The aim is to find the share of Na replaced by K at which the Debye temperature of NaH (rock salt) reaches 311.0 K, to within 10.0 K. Calculations with PBEsol in VASP 6.6.1 are used for this. Only the following settings can be calculated: 0, 25, 50, 75 and 100 %.

The search starts at 50 %, which gives 384.2 K. Too high, but a single run cannot show which way to go. A second run at 25 % gives 438.4 K.

The straight line through the two most recent runs meets the target at about 84 %. At 75 %, the nearest setting, the result is 348.6 K. Drawing a straight line through the last two results gives about 96 %, so the next run is at 100 %, the nearest setting. It gives 317.9 K. This is within the tolerance, so the search ends.